For Hf3NbO8 (Pm-3m), we look for the pressure that brings the lattice parameter a to 5.0377 Å, within 0.0010 Å. The runs are done with MACE-MPA-0 in MACE. Runs can only be done at 0, 1.5, 3 and 4.5 GPa. Nothing in between is available.

Starting at 0 GPa, the calculation returns 5.0644 Å. The value so far is too high. Since pressure usually shortens the lattice parameters, the next run moves to 3 GPa, which gives 5.0460 Å. A straight line through the two latest runs crosses the target at about 4.4 GPa. The run at 4.5 GPa, nearest to this, gives 5.0371 Å. That is close enough to the target of 5.0377 Å, so the search stops here after three runs.